Finding the pressure for a target volume per atom in CoPd (R-3m)

For CoPd (R-3m), the pressure is varied until the volume per atom reaches 13.44 Å³, within 0.04 Å³. Each value comes from SevenNet-l3i5 in SevenNet. Runs are only possible at the settings 0, 3, 6, 9 and 12 GPa.

A first run at 6 GPa yields 13.07 Å³. Pressure lowers the volume per atom. With the value so far too low, the search continues at 3 GPa, which yields 13.26 Å³. The last two runs, joined by a straight line, point to about 0.2 GPa. The closest setting we can use is 0 GPa, giving 13.47 Å³. This is within the tolerance, so the search ends.

The table below lists all runs described above, in the order in which they were made.

```
pressure (GPa)  volume per atom (Å³)
6                              13.07
3                              13.26
0                              13.47
```